**Worked example: finding the share of Zr replaced by Hf at which Zr3Ti5N4 (Amm2) reaches a chosen density**

We want the share of Zr replaced by Hf that brings the density of Zr3Ti5N4 (Amm2) to 6.865 g/cm³, with a tolerance of 0.100 g/cm³. To find it, we run calculations with PBEsol in VASP at several settings. Keep in mind that results can be obtained for 0, 33.3, 66.7 and 100 % only, so those are the settings we can check.

The first run, at 0 %, gives 5.864 g/cm³.

We began at one end of the range and got a value below the target. The search can only continue in one direction now. Trying 33.3 % gives 6.809 g/cm³.

That is close enough to the target of 6.865 g/cm³, and we can stop.